Which of 11 crystals that contain cadmium has an effective hole mass of 0.22 mₑ, within 0.01 mₑ? Candidates are calculated one after another with PBE, run in GPAW with local orbitals.

Known band gap of the candidates, from previous calculations:

```
candidate    structure  band gap (eV)
Mg5Cd5Se8S2         Cm            1.2
MgZn2CdO4           Pm            0.7
CdMoSnO6          P312            1.7
Zn2CdHgS4         P3m1            0.7
Cd3Pb2TeSe4         Cm            1.1
MgZnCd2Te4        Ama2            1.0
MgZn5Cd2S8        P3m1            1.6
Be3Cd5Te8           Cm            1.1
Zn2Cd2Se3S        Fmm2            0.8
Zn2Cd2SeS3        Fmm2            1.1
ZnCdSeS             Cm            1.0
```

Previous results for crystals that contain cadmium indicate that a larger band gap mostly comes with a larger effective hole mass. Candidates were chosen with this in mind.

A first calculation, for Zn2Cd2SeS3, gives 0.30 mₑ. The result is too high, so a crystal with a smaller band gap is taken next: ZnCdSeS, with 1.0 eV. It gives 0.30 mₑ. Since the last value exceeds the target, a candidate with a smaller band gap is chosen. Zn2Cd2Se3S (0.8 eV) gives 0.22 mₑ. The target of 0.22 mₑ is met by this crystal. The search is complete after three runs.